Among 12 crystals that contain calcium, one with a mean nearest-neighbour distance of 2.911 Å within 0.050 Å is sought. Each candidate is calculated separately using PBEsol in the unnamed code. Each candidate is listed below with its known mean atomic mass.

```
candidate            mean atomic mass (u)
Ca2ZrHfO6 (P4/mmm)                  44.59
SrCaRh3O8 (R3m)                     43.42
CaIr2 (cubic Laves)                141.51
SrCa (Pmma)                         63.85
CaTiAsI (Pmm2)                      72.44
CaSn3Se3S (Pm-3m)                   83.15
CaCdSnH2 (P3m1)                     54.64
BaCaNb2O6 (P4/mmm)                  45.92
CaNb2PbO6 (P4/mmm)                  52.91
Ca3Ce3CdPb (R-3m)                  107.53
CaZrS3 (Pnma)                       45.50
CaGaC (P4/nmm)                      40.60
```

For crystals that contain calcium, earlier results indicate that the mean nearest-neighbour distance is mostly larger when the mean atomic mass is higher. This rule guided the next choice.

CaCdSnH2 is calculated first. Its mean nearest-neighbour distance is 2.024 Å.

Too low a value calls for a higher mean atomic mass. The next candidate, Ca3Ce3CdPb with 107.53 u, gives 3.367 Å.

A straight line through the last two results puts the target at a mean atomic mass of about 89.57 u. Of the candidates left, CaSn3Se3S comes nearest, with 83.15 u, and it gives 2.944 Å.

The search ends here, as this crystal fits the target. In total, three runs were made.